**Selection of a crystal with a target minimum direct gap from crystals of space group C2/m**

The target is a minimum direct gap of 1.598 eV, within 0.100 eV, among 8 crystals of space group C2/m. The minimum direct gap is obtained for one candidate at a time from RPBE calculations in SIESTA 5.4.2.

The mean nearest-neighbour distance of each candidate is known from earlier calculations and is listed below.

| candidate | mean nearest-neighbour distance (Å) |
|---|---|
| TaPb2BiS6 | 2.5920 |
| Sc3Al2N5 | 2.1016 |
| Li2CO3 | 1.5875 |
| AlGaO3 | 1.8328 |
| LiCo2CuO4 | 1.8820 |
| ScAlO3 | 1.8514 |
| Sc3In2N5 | 2.2665 |
| Ba2LaNbO6 | 2.2179 |

Within crystals of space group C2/m, earlier results show a smaller minimum direct gap mostly accompanying a larger mean nearest-neighbour distance, which guides the selection. Starting with AlGaO3, the calculation gives a minimum direct gap of 3.091 eV. With the value too high, Sc3Al2N5 is chosen next for its larger mean nearest-neighbour distance of 2.1016 Å. Its result is 1.592 eV. Having reached the target after two runs, the search ends with this crystal.